We search for the biaxial strain in the (0001) plane that brings the mean nearest-neighbour distance of Al5As3P2 (R3m) to 2.3989 Å within 0.0010 Å, using r2SCAN in VASP 6.6.1. We can run calculations only at -1, -0.5, 0, +0.5 and +1 %.

The search begins at 0 %, which gives 2.4034 Å.

The current result is too high, and stretching a crystal usually moves its atoms apart. The search therefore tries -0.5 % next and obtains 2.3982 Å.

That meets the target of 2.3989 Å within the tolerance, and the search stops.